The search covers 10 crystals of space group Cm that contain lead, and ends when a candidate with a Young's modulus of 20.35 GPa, within 3.00 GPa, is found. Each MACE-MPA-0 calculation is done in MACE 0.3.16.

Earlier calculations give the following mean nearest-neighbour distance for the candidates:

```
candidate      mean nearest-neighbour distance (Å)
Si4GeSn2PbO16                                1.855
Ge7SnPb4                                     2.604
Si2Ge3Pb                                     2.464
Si8GePb3                                     2.450
GeSn2Pb3                                     2.780
Si8GeSnPb2                                   2.443
Si10GePb                                     2.386
Si4Ge4Sn3Pb                                  2.484
GeSn3Pb4                                     2.810
Mg3PbTe2Se2                                  2.706
```

For crystals of space group Cm that contain lead, previous results suggest that the Young's modulus is mostly lower when the mean nearest-neighbour distance is larger, and the candidates are chosen with this in mind.

The first calculation, for Si8GePb3, gives a Young's modulus of 63.35 GPa.

This is too high, so a crystal with a larger mean nearest-neighbour distance is tried next: Ge7SnPb4, whose mean nearest-neighbour distance is 2.604 Å. It gives 35.57 GPa.

A straight line through the last two results puts the target at a mean nearest-neighbour distance of about 2.688 Å. Of the candidates left, Mg3PbTe2Se2 comes nearest (2.706 Å), and it gives 29.00 GPa.

Since this lies above the target, the next candidate is GeSn2Pb3, with a larger mean nearest-neighbour distance of 2.780 Å. It gives 22.85 GPa.

This is the crystal that matches 20.35 GPa, so the search finishes here.